We search 10 crystals of space group Pmn2_1 for a bulk modulus of 208.8 GPa. The tolerance is 6.0 GPa. Candidates are calculated one at a time with MACE-MPA-0+D3(BJ) in MACE.

For each candidate, earlier calculations provide the mean nearest-neighbour distance. These values are collected below.

```
candidate	mean nearest-neighbour distance (Å)
Sb2SeSI2	2.76
LiGaS2	2.25
GaAlP2	2.36
GaAlN2	1.91
InBN2	1.72
ScAlN2	1.94
VAsO5	1.73
HfGeO4	1.95
ScInO3	2.15
ZrGeO4	1.96
```

For crystals of space group Pmn2_1, mean nearest-neighbour distance and bulk modulus tend to move in opposite directions. A larger mean nearest-neighbour distance mostly means a lower bulk modulus. This trend steers the search.

1. The first candidate is ScInO3. Its bulk modulus comes out as 158.5 GPa.
2. Below the target, so we move to a smaller mean nearest-neighbour distance. GaAlN2 (1.91 Å) yields 181.9 GPa.
3. We are below the target. We pick a crystal with a smaller mean nearest-neighbour distance. That is VAsO5, with 1.73 Å, and it gives 54.5 GPa.
4. The result for VAsO5 moved away from the target, against the rule of thumb. So the mean nearest-neighbour distance is not all that counts. The search continues. We are below the target. We pick a crystal with a smaller mean nearest-neighbour distance. That is InBN2, with 1.72 Å, and it gives 204.4 GPa.

The target was 208.8 GPa. This crystal meets it, so the search stops here.